The runs below seek the pressure at which CoSbO3 (P4mm) has a lattice parameter a of 3.6292 Å, within 0.0010 Å. All of them were carried out with PBEsol in Quantum ESPRESSO 7.5. The settings available for runs are 0, 3, 6 and 9 GPa, and each run uses exactly one of them.

A first calculation at 0 GPa returns 3.6477 Å.
The value so far was too high, and since pressure usually shortens the lattice parameters, the search moved to 6 GPa, which gave 3.6291 Å.
That result lies close enough to the target of 3.6292 Å, and no further runs were needed.
By interpolation between the calculated points, the value would be exactly 3.6292 Å at about 5.97 GPa.